**Finding the pressure that gives Ba2HfTiO6 (Fm-3m) a chosen lattice parameter a**

What pressure gives Ba2HfTiO6 (Fm-3m) a lattice parameter a of 8.028 Å, within 0.009 Å? PBE calculations in VASP 6.6.1 provide the answer. Calculations are available only at 0, 3, 6 and 12 GPa.

The first run, at 0 GPa, gives 8.209 Å. 3 GPa comes next and gives 8.160 Å. It was chosen because the value so far is too high and pressure usually shortens the lattice parameters.

By a straight line through the last two points the target lies at about 11.1 GPa. The run at 12 GPa, nearest to it, gives 8.034 Å. That is close enough to 8.028 Å. The search needed three runs in all.